Candidate by candidate, PBEsol+D3 calculations in SIESTA test 12 crystals that contain nitrogen for an effective electron mass within 0.01 mₑ of 0.12 mₑ. The table below shows the minimum direct gap of every candidate, taken from earlier calculations.

```
candidate    structure  minimum direct gap (eV)
AlIn2N3         Cmc2_1                     0.75
AlN          NiAs type                     5.15
SiBPN4              R3                     4.42
AlIn2N3           P3m1                     0.39
Li4NF           I4_1/a                     2.37
Ca2MgHgI2N2       Cmm2                     0.76
MgGeN2          Pna2_1                     2.71
ZnSiN2          Pna2_1                     3.82
AlIn2BN4           I-4                     1.64
Ga3AlN4           P3m1                     2.38
MgGeN2            R-3m                     2.66
AlN           wurtzite                     4.32
```

Earlier data on crystals that contain nitrogen suggest that the minimum direct gap and the effective electron mass rise together: a larger minimum direct gap mostly comes with a larger effective electron mass. The choice of candidates follows this.

The first candidate is MgGeN2 (R-3m), and its effective electron mass comes out at 0.38 mₑ.

To bring the value down, we try AlIn2BN4, with a minimum direct gap of 1.64 eV, which is smaller. It returns 0.22 mₑ.

Drawing a straight line through the latest two points, we expect the target at a minimum direct gap of about 1.00 eV. Ca2MgHgI2N2, with 0.76 eV, is the nearest choice and returns 0.37 mₑ.

The result for Ca2MgHgI2N2 moves away from the target, against the rule of thumb, so the minimum direct gap is not all that counts. The search continues. To bring the value down, we try AlIn2N3 (P3m1), with a minimum direct gap of 0.39 eV, which is smaller. It returns 0.08 mₑ.

On a straight line, the target sits at a minimum direct gap around 0.44 eV. We pick AlIn2N3 (Cmc2_1), whose minimum direct gap of 0.75 eV comes closest, and obtain 0.12 mₑ.

This is the crystal the search is after, found after five runs.